**Solving for share of Al replaced by In: the volume per atom of AlN (wurtzite)**

Which share of Al replaced by In yields a volume per atom of 10.57 Å³ (within 0.30 Å³) for AlN (wurtzite)? We answer with PBE+D3(BJ) calculations in CP2K 2026.2. The set of possible settings consists of 0, 25, 50, 75 and 100 % and nothing in between.

The search begins at 50 %, which gives 13.09 Å³. That is too high, and one run does not show which way to go, so we try 0 %. It gives 10.38 Å³. With this run the target 10.57 Å³ is met within the tolerance. The search is complete after two runs. Interpolating between the runs, exactly 10.57 Å³ would occur at about 3.5 %.